# Finding a target band gap among crystals of space group P-3m1 that contain oxygen

The aim is to find, among 12 crystals of space group P-3m1 that contain oxygen, one with a band gap of 1.93 eV, to within 0.10 eV. Candidates are calculated one after another with PBE, using CP2K 2026.2.

For each candidate, the formation energy is already available from earlier work. The table lists them.

```
candidate	formation energy (eV/atom)
Hf2GeO6	-2.630
Ga2O3	-1.642
LaScO3	-3.255
Y3Al2GaO9	-2.909
LaScAl2O6	-3.047
Hf2CO	-1.793
Mg4ZnCdO6	-2.094
ZrHf2Pb3O9	-2.518
Al2GaIn3O9	-1.534
ZrHf2O6	-3.481
NaCoO2	-1.258
CsK2ScV2O8	-2.579
```

The choice is guided by a trend seen earlier for crystals of space group P-3m1 that contain oxygen. Those with a higher formation energy mostly show a smaller band gap.

1. The first candidate is LaScAl2O6, with a band gap of 3.50 eV.
2. Above the target. Next is Mg4ZnCdO6, with a formation energy of -2.094 eV/atom, which is higher. The calculation gives 1.90 eV.

So this crystal meets the target 1.93 eV, and no further candidates need to be checked.